## Searching crystals that contain boron for a wanted transverse speed of sound

Among 10 crystals that contain boron, I'm looking for one whose transverse speed of sound comes to 2.45 km/s, within 0.05 km/s. Method: SevenNet-l3i5 in SevenNet, one candidate per run. Here is the volume per atom for each candidate, taken from earlier calculations.

```
candidate            volume per atom (Å³)
MnCoNi2B4 (Pm)                      8.128
KBe2BH2O3 (R32)                    12.294
YB6 (Pm-3m)                         9.856
CoNi2RuB4 (Pm)                      8.577
InB4Sb5 (Cm)                       20.949
FeCoNi2B4 (Pm)                      8.030
La4B2N3O2 (Cm)                     14.773
Ba3Mg2ZnB3O9F3 (R3)                14.096
Mn2GaB2 (Cmmm)                      9.328
Ta2BP (R-3m)                       14.151
```

Earlier results for crystals that contain boron show that those with a larger volume per atom mostly have a lower transverse speed of sound. That guides which candidate to try.

I started with MnCoNi2B4, which gives a transverse speed of sound of 3.61 km/s.

Too high. Going to a larger volume per atom, I picked La4B2N3O2 (14.773 Å³), which gives 2.71 km/s.

That's too high, so next is a crystal with a larger volume per atom: InB4Sb5, at 20.949 Å³. It gives 2.44 km/s.

That is the one. Finished after three runs.